We seek, among 10 crystals of space group R3m, a crystal whose effective electron mass equals 0.375 mₑ to within 0.030 mₑ. Each candidate is computed in turn with r2SCAN in the unnamed code. Previously calculated values of the band gap for all candidates are collected in the table that follows.

| candidate | band gap (eV) |
|---|---|
| NbCu3Se3S | 1.57 |
| AlInP2 | 1.58 |
| YSc2AlN4 | 0.59 |
| K4CdAsP | 1.06 |
| Rb4CdAsP | 0.89 |
| KGeI3 | 1.28 |
| ZrHf2TiO8 | 2.33 |
| InBN2 | 1.17 |
| Cs4CdAsP | 0.92 |
| Al2AsP | 1.74 |

Earlier results for crystals of space group R3m indicate that those with a larger band gap mostly have a larger effective electron mass, which is used to guide the search. First in line is ZrHf2TiO8, with an effective electron mass of 2.775 mₑ. Since the value is too high, Rb4CdAsP is tried next, having a smaller band gap of 0.89 eV. It yields 0.269 mₑ. The linear estimate for band gap is about 0.95 eV. Of the remaining candidates, Cs4CdAsP (0.92 eV) is nearest and returns 0.297 mₑ. A larger band gap is needed, and InBN2 (1.17 eV) is calculated next, returning 0.186 mₑ. For InBN2, the value departs from the target despite the guidance from band gap. Other factors evidently matter, and the search goes on. Since the value is too low, KGeI3 is tried next, having a larger band gap of 1.28 eV. It yields 0.383 mₑ. This crystal is the one sought, and the search ends after five runs.